# Adjusting biaxial strain in the (010) plane to reach a target strain normal to the plane in Bi2O3 (P2_1/c)

We want the biaxial strain in the (010) plane at which Bi2O3 (P2_1/c) has a strain normal to the plane of -1.41 %, with a tolerance of 0.30 %. Each run is an r2SCAN calculation in VASP 6.6.1. For this question, the set of allowed settings is fixed: -3, -1.5, +1.5 and +3 %.

At -1.5 %, the first run gives 1.74 %.
At this point the result is too high. It is known that a crystal that is stretched in a plane usually gets thinner across it. Applying this, the next setting is +3 %, and the run gives -2.95 %.
A straight line through the last two runs reaches the target at about +1.5 %. The nearest available setting is +1.5 %, and it gives -1.54 %.
This result is within the tolerance, and the search ends after three runs.